What biaxial strain in the (001) plane gives TiTa2NbC4 (Cmmm) the density we are after

The aim was a density of 10.68 g/cm³ for TiTa2NbC4 (Cmmm), within 0.02 g/cm³, by adjusting the biaxial strain in the (001) plane. All runs were LDA calculations in VASP. The calculations can only be run at -1.6, -0.8, 0, +0.8 and +1.6 %.

The first run, at +1.6 %, gave 10.56 g/cm³. So far the value had come out too low. As stretching a crystal usually lowers its density, the sensible next step was +0.8 %, and that run gave 10.69 g/cm³. That falls within the tolerance, so no further runs were needed. Exactly 10.68 g/cm³ would, by interpolation between the runs, correspond to about +0.862 %.